# A search over crystals that contain titanium for a target maximum zone-centre phonon frequency without LO shift

Take 11 crystals that contain titanium. We look for a maximum zone-centre phonon frequency without LO shift of 610 cm⁻¹, with a tolerance of 20 cm⁻¹. We calculate one crystal after another with MACE-MPA-0 in MACE. For each candidate, the mean atomic mass is already known. Here it is:

```
candidate         mean atomic mass (u)
TiCu2SnO6 (R3)                   38.97
TiMnSbAs (P3m1)                  74.87
TiNbV2O8 (C2/m)                  30.89
Ti2ZnNi (P4/mmm)                 54.95
Ti3Ta2WSi2 (Pm)                  93.19
TiCoSi2Ge2 (R3m)                 51.37
HfTiNbO6 (Imm2)                  46.14
TiV2C2 (R-3m)                    34.75
SrSc2TiO6 (R32)                  32.14
TiRu3O8 (C2/m)                   39.92
TiNbMo2N4 (P3m1)                 48.59
```

Here is a rule of thumb for crystals that contain titanium. When the mean atomic mass is higher, the maximum zone-centre phonon frequency without LO shift is mostly lower. Earlier results support this, and we use it to choose.

The search begins with Ti2ZnNi. Its maximum zone-centre phonon frequency without LO shift is 232 cm⁻¹. We fell short. So we pick TiNbV2O8, which has a lower mean atomic mass of 30.89 u. The result is 671 cm⁻¹. Draw a straight line through the last two results. It puts the target at a mean atomic mass of about 34.23 u. Of the crystals left, TiV2C2 comes nearest, at 34.75 u. It gives 631 cm⁻¹. A linear estimate from the last two points says the mean atomic mass should be about 36.78 u. The closest remaining candidate is TiCu2SnO6, with 38.97 u. Its result is 618 cm⁻¹. That is close enough to the target. This crystal is the one, and it took four runs to find.